**Search among crystals of space group Imm2 for a crystal with a given band gap**

Which of 8 crystals of space group Imm2 has a band gap of 1.4 eV, within 0.1 eV? I calculate the band gap candidate by candidate with LDA in the unnamed plane-wave code. Known beforehand is the mean atomic mass of each candidate, as listed here:

```
candidate  mean atomic mass (u)
InSb                      118.3
GaSb                       95.7
MgS                        28.2
Ga2S3                      47.1
BeTe                       68.3
Ga2Se3                     75.3
HCl                        18.2
AlP                        29.0
```

Among crystals of space group Imm2, a higher mean atomic mass has mostly gone with a smaller band gap in earlier results. I let this guide my choice.

I start with Ga2Se3. Its band gap comes out as 0.5 eV.

The value is below the target. I move to Ga2S3, whose mean atomic mass is lower (47.1 u), and obtain 1.4 eV.

The result is close enough to 1.4 eV, so this crystal is my answer.